## AlCuO2 (R-3m): the biaxial strain in the (0001) plane that gives a chosen strain normal to the plane

The question here is the biaxial strain in the (0001) plane at which the strain normal to the plane of AlCuO2 (R-3m) comes to 0.21 %, within 0.02 %. It is answered by calculations with rigid-ion Morse in LAMMPS. Calculations can be done at -1.6, -0.8, +0.8 and +1.6 % and at no other setting.

The search begins at +0.8 %, with a result of -0.11 %. It is known that a crystal that is stretched in a plane usually gets thinner across it. With the current value too low, the search continues at -0.8 %, which yields 0.11 %. A straight line through the two latest results crosses the target near -1.53 %. The closest available setting is -1.6 %, and it yields 0.21 %. This agrees with 0.21 % to within the tolerance, and the search is complete.